Picking a crystal with a given effective hole mass from crystals of three elements

Goal: among 10 crystals of three elements, find one whose effective hole mass is 1.14 mₑ, allowing 0.08 mₑ either way. We run PBE+D3(BJ) in VASP for one candidate at a time. From previous calculations, we already know the band gap of every candidate. They are listed below.

| candidate | band gap (eV) |
|---|---|
| CsCaBr3 (P6_3/mmc) | 4.21 |
| Al3B5N8 (Imm2) | 1.65 |
| NbBiC2 (R3m) | 0.33 |
| MoTeSe (P-3m1) | 0.33 |
| InSbI6 (R3) | 1.39 |
| CdPtCl6 (R-3m) | 1.67 |
| GeSiC2 (P-6m2) | 1.34 |
| Sb3As5O12 (P1) | 3.21 |
| Hf3Se5S (Cm) | 0.37 |
| Sb4Se5S (Pmn2_1) | 0.82 |

Among crystals of three elements, a larger band gap has mostly gone together with a larger effective hole mass in earlier results, which helps guide the choice here. Starting with Sb4Se5S, we get 0.98 mₑ. That is too low. The next candidate, GeSiC2, has a larger band gap (1.34 eV) and gives 0.52 mₑ. GeSiC2 does not follow the rule of thumb: its result moved away from the target. So the band gap is not everything, and we continue. Since that falls short, we go for a larger band gap. CdPtCl6, with a band gap of 1.67 eV, gives 2.53 mₑ. A linear estimate based on the last two results lands at a band gap of about 1.44 eV. The nearest remaining candidate, InSbI6 (1.39 eV), gives 1.17 mₑ. So this crystal matches within the tolerance, and the search stops here.